# Tuning the volume per atom of KLaHf2O6 (I-42m) through the strain along [001] under uniaxial stress

For KLaHf2O6 (I-42m), the volume per atom is to be brought to 13.90 Å³, within 0.01 Å³, by varying the strain along [001] under uniaxial stress. Calculations with PBE in VASP supply the values. Calculations are available only at -1.5, 0, +1.5 and +3 %.

The first run, at 0 %, gives 13.81 Å³. It is established that stretching a crystal usually gives it more volume. With the value so far too low, the search continues at +1.5 %. The result is 13.90 Å³. The search ends here, after two runs. The result is within the tolerance.